Search over biaxial strain in the (0001) plane for a chosen longitudinal speed of sound of ZnO (wurtzite)

I looked for the biaxial strain in the (0001) plane that gives ZnO (wurtzite) a longitudinal speed of sound of 5.64 km/s, allowing 0.01 km/s either way. The calculations use PBEsol in Quantum ESPRESSO. The available runs cover 0, +1.2, +2.4 and +3.6 % and nothing in between.

My first calculation is at 0 %. It gives 5.90 km/s.

My first run used a setting at one end of the available range, and the value came out too high. That left only the settings on one side. I ran +2.4 % next, and it gave 5.75 km/s.

A straight line through the last two runs reaches the target at about +4.2 %. The nearest setting available is +3.6 %, which gives 5.64 km/s.

That is within the tolerance, so I ended the search here after three runs.